Among 8 crystals with the rock-salt structure that contain carbon, one is to be found whose transverse speed of sound equals 4.2 km/s within a tolerance of 0.1 km/s. The candidates are calculated one after another, with r2SCAN in GPAW. Earlier calculations give the mean nearest-neighbour distance of the candidates, which is tabulated below.

```
candidate  mean nearest-neighbour distance (Å)
NbC                                     2.2386
GeC                                     2.1733
HfC                                     2.3237
TaC                                     2.2325
TiC                                     2.1662
ZrC                                     2.3536
VC                                      2.0783
InC                                     2.3928
```

Earlier results for crystals with the rock-salt structure that contain carbon show a tendency for a larger mean nearest-neighbour distance to go with a lower transverse speed of sound, and this tendency guides the search.

The first candidate is HfC, and its transverse speed of sound is found to be 4.0 km/s. Since the result falls short of the target, the next candidate should have a smaller mean nearest-neighbour distance. TaC is chosen (2.2325 Å), and 4.0 km/s is obtained. A value below the target calls for a crystal with a smaller mean nearest-neighbour distance. The choice falls on TiC (2.1662 Å), which yields 6.3 km/s. This is too high, so a crystal with a larger mean nearest-neighbour distance is taken next: GeC, whose mean nearest-neighbour distance is 2.1733 Å. It gives 4.3 km/s. This crystal meets the target within the tolerance, and no further candidates are examined after four runs.